Question: which of 15 crystals that contain phosphorus has a minimum direct gap of 0.67 eV, within 0.07 eV? The minimum direct gap is calculated with AM05 in Elk, one candidate at a time. The calculations used structures previously relaxed with PBEsol.

Candidates and their known mean atomic mass:

<table>
<tr><th>candidate</th><th>mean atomic mass (u)</th></tr>
<tr><td>In2AsP (P-4m2)</td><td>84</td></tr>
<tr><td>AlInP2 (R3m)</td><td>51</td></tr>
<tr><td>GaAlP2 (P3m1)</td><td>40</td></tr>
<tr><td>InP (wurtzite)</td><td>73</td></tr>
<tr><td>LiZnP (half-Heusler)</td><td>34</td></tr>
<tr><td>Al2BP3 (I-4m2)</td><td>26</td></tr>
<tr><td>AlGa2AsP2 (P3m1)</td><td>51</td></tr>
<tr><td>AlP (wurtzite)</td><td>29</td></tr>
<tr><td>Ga3InP4 (P-4m2)</td><td>56</td></tr>
<tr><td>Li3P (P6_3/mmc)</td><td>13</td></tr>
<tr><td>In4SbP3 (I-42m)</td><td>84</td></tr>
<tr><td>AlInAsP (P3m1)</td><td>62</td></tr>
<tr><td>Al2AsP (P-4m2)</td><td>40</td></tr>
<tr><td>MgSiP2 (I-42d)</td><td>29</td></tr>
<tr><td>Al3SbAsP (P3m1)</td><td>51</td></tr>
</table>

In earlier results for crystals that contain phosphorus, mean atomic mass and minimum direct gap mostly move in opposite directions, with a higher mean atomic mass corresponding to a smaller minimum direct gap. Candidates are chosen accordingly.

The search begins with AlGa2AsP2, for which the calculated minimum direct gap is 1.48 eV.

This is too high, so a crystal with a higher mean atomic mass is next: In2AsP, with a mean atomic mass of 84 u. It gives 0.16 eV.

A straight line through the previous two results gives a mean atomic mass of about 71 u for the target. Next is InP (73 u), the nearest remaining, with 0.73 eV.

This is within the tolerance of the target, so this crystal is the one sought.